Which strain along [010] under uniaxial stress brings the uniaxial stress of Si7GeSn4 (Cm) to 1.110 GPa, within 0.200 GPa, was established by successive r2SCAN calculations with VASP 6.6.1. Calculations are available only at -2, -1, +1 and +2 %, so the search is confined to these settings.

The value obtained at −1 %, the starting point, is −0.988 GPa. It is known that more stretching needs more tensile stress. As the result so far was too low, the search continued with +2 %, yielding 2.057 GPa.

The straight line connecting the two latest results crosses the target at about +1.1 %, and the nearest available choice, +1 %, gives 1.031 GPa. This lies within the tolerance, and the search ended there.